The target is a volume per atom of 10.93 Å³ for ZrTaNb2N4 (Pmm2), with a tolerance of 0.03 Å³. The setting varied is biaxial strain in the (001) plane, and each point is calculated with PBEsol in VASP. No settings other than -1.2, 0, +1.2 and +2.4 % can be run.

The search begins at 0 %, with a result of 10.73 Å³. The value so far is too low. Since stretching a crystal usually gives it more volume, the next run uses +1.2 %, which gives 10.91 Å³. The tolerance is met, and the search concludes.